## Selection from crystals that contain hafnium by mean nearest-neighbour distance

Which of 8 crystals that contain hafnium has a mean nearest-neighbour distance of 2.626 Å, within 0.020 Å? The mean nearest-neighbour distance is calculated with SevenNet-0 in SevenNet 0.13.0, one candidate at a time.

Known values of mean atomic mass for all candidates are given below.

| candidate | structure | mean atomic mass (u) |
|---|---|---|
| HfB2O5 | P2_1/c | 35 |
| HfSi4Ge5 | I-4m2 | 65 |
| HfCdO3 | Cm | 68 |
| Zr4HfO10 | I4/m | 47 |
| HfVO4 | I-4m2 | 49 |
| HfGeSn2O8 | Cm | 51 |
| HfTi2Sn3O9 | P4mm | 52 |
| ScHfGa4 | Pmma | 84 |

In earlier results for crystals that contain hafnium, the mean nearest-neighbour distance is mostly larger when the mean atomic mass is higher. This relation is used to select the next candidate. Candidate 1 is HfGeSn2O8, and the result is 1.994 Å. This is below the target, so the next candidate has a higher mean atomic mass: ScHfGa4, with a mean atomic mass of 84 u. It gives 2.631 Å. This matches the target within the tolerance, so this crystal is the one sought.